## Which pressure gives ZnCdW2O8 (P2) the wanted band gap

The target was a band gap of 2.729 eV for ZnCdW2O8 (P2), within 0.007 eV, reached by varying the pressure. The calculations used PBEsol in SIESTA. Runs were possible only at 0, 5, 10 and 20 GPa.

The first run, at 0 GPa, gave 2.856 eV. The search opened at an extreme setting. The value there exceeded the target, so the next run moved inward to 5 GPa, which yielded 2.831 eV. The last two results, joined by a straight line, pointed to about 25.4 GPa. The nearest setting was 20 GPa, which gave 2.724 eV. The result fell inside the tolerance, so no further runs were made. The search took three runs.